Search over 9 crystals of space group C2 that contain germanium. Target band gap: 0.300 eV within 0.060 eV. Each candidate is a separate PBEsol calculation in GPAW.

The mean nearest-neighbour distance of each candidate is known from earlier calculations. The table below lists them.

```
candidate	mean nearest-neighbour distance (Å)
Ge4SnPb	2.61
Cd2Ge2AsP3	2.40
K2Hg3Ge2S8	2.39
Hf2SiGe3	2.68
TiTa2Si3Ge3	2.60
Si5Ge6Pb	2.42
Si2Ge3SnN8	1.79
Ta3Si5Ge	2.57
ZrSi5Ge6	2.42
```

The search relies on earlier results for crystals of space group C2 that contain germanium. In these, the band gap is mostly smaller where the mean nearest-neighbour distance is larger. The search starts with Ta3Si5Ge, which gives 0.000 eV. The result is below the target. Si5Ge6Pb has a smaller mean nearest-neighbour distance (2.42 Å) and is tried next. It gives 0.321 eV. This is the crystal the search was for. The search ends.